How a crystal with a target band gap is picked out from crystals that contain magnesium

Here it is shown how one of 15 crystals that contain magnesium can be found with a band gap within 0.20 eV of 1.78 eV. Each calculation is made with r2SCAN in VASP and covers a single candidate. Before the search is started, the known values of mean nearest-neighbour distance for the candidates are listed, taken from earlier calculations.

| candidate | mean nearest-neighbour distance (Å) |
|---|---|
| MgCd2Hg3S6 (P3m1) | 2.53 |
| Mg3HgTe2S2 (P3m1) | 2.58 |
| LaMgNi4 (F-43m) | 2.62 |
| Mg3ZnC4N8 (C2) | 1.42 |
| Mg6WSO12 (R-3) | 1.86 |
| CaMg2 (P6_3/mmc) | 3.25 |
| MgSc4ZnO8 (F-43m) | 2.05 |
| MgGa2SiAs4 (Ama2) | 2.40 |
| Mg2SiO4 (Pbam) | 1.86 |
| BaLi4MgSi2 (Pmm2) | 2.70 |
| Mg4PbTe4Se (R3m) | 2.76 |
| MgSiN2 (P3m1) | 1.78 |
| Mg2AgSb (Heusler) | 3.02 |
| Mg2Cu2SnSb (Pmn2_1) | 2.66 |
| Ca2MgWO6 (Fm-3m) | 2.09 |

In earlier results for crystals that contain magnesium, crystals with a larger mean nearest-neighbour distance mostly showed a smaller band gap. Candidates are therefore picked with this trend in mind.

1. The first candidate is CaMg2, for which a band gap of 0.00 eV is obtained.
2. The value is too low. The next candidate is therefore Mg4PbTe4Se, whose mean nearest-neighbour distance of 2.76 Å is smaller, and 1.65 eV is found for it.

Since the result is close enough to the target, 1.78 eV, this crystal is taken as the answer.